Among 10 crystals that contain oxygen, one is sought whose mean nearest-neighbour distance equals 1.63 Å within 0.02 Å. The candidates are calculated one after the other with SCAN in VASP 6.6.1. The candidates are listed below together with their known mean atomic mass.

\begin{tabular}{lr}
\hline
candidate & mean atomic mass (u) \\
\hline
Ag2O (Pn-3m) & 77.25 \\
ZrSnO3 (cubic perovskite) & 51.59 \\
BeO (wurtzite) & 12.51 \\
ZrSO (P2\_13) & 46.43 \\
Al2O3 (R3m) & 20.39 \\
Ba2CaWO6 (I4/m) & 59.46 \\
SrSnO3 (cubic perovskite) & 50.87 \\
TiO2 (I4\_1/amd) & 26.62 \\
HfO2 (Pbcn) & 70.16 \\
ZnGa4CdO8 (F-43m) & 41.76 \\
\hline
\end{tabular}

Among crystals that contain oxygen, a higher mean atomic mass has in earlier results mostly gone with a larger mean nearest-neighbour distance, and the search is guided accordingly.

Starting with Ag2O, the calculated mean nearest-neighbour distance is 2.05 Å.

As the value exceeds the target, the next candidate should have a lower mean atomic mass. This is TiO2, at 26.62 u, which gives 1.93 Å.

The result lies above the target. The next choice is therefore BeO, whose mean atomic mass of 12.51 u is lower. Its result is 1.64 Å.

This crystal therefore satisfies the condition, and the search ends after three runs.